**Tuning the minimum direct gap of HgPbTeSe (P6_3mc) through the biaxial strain in the (0001) plane**

The question was at which biaxial strain in the (0001) plane the minimum direct gap of HgPbTeSe (P6_3mc) reached 0.823 eV, within 0.010 eV. We answered it with HSE06 calculations in VASP. A prior relaxation with PBE+D3(BJ) supplied the crystal structures. Runs were possible only at 0, +0.8, +1.6 and +2.4 %.

The search began at 0 %, which gave 1.031 eV. The first run sat at the edge of the available settings, and its value came out too high. That left one side to search. +1.6 % came next and gave 0.901 eV. Fitting a straight line to the last two points gave about +2.56 %. At +2.4 %, the nearest available setting, the value was 0.816 eV. This was within the tolerance. The search stopped.